To find the biaxial strain in the (001) plane at which the volume per atom of TiPdSi2 (Pmn2_1) comes to 13.979 Å³ (within 0.030 Å³), I ran PBE calculations in CP2K 2026.2. Runs were only possible at -4.5, -3, -1.5 and 0 %, so the answer is limited to those points.

The first run, at 0 %, gives 14.611 Å³.

So far the result is too high, and stretching a crystal usually gives it more volume. That points to −1.5 %, and running it gave 14.364 Å³.

The last two results, joined by a straight line, hit the target at roughly −3.8 %. So next is −4.5 %, giving 13.990 Å³.

Close enough: the result is within tolerance, and three runs were needed in total.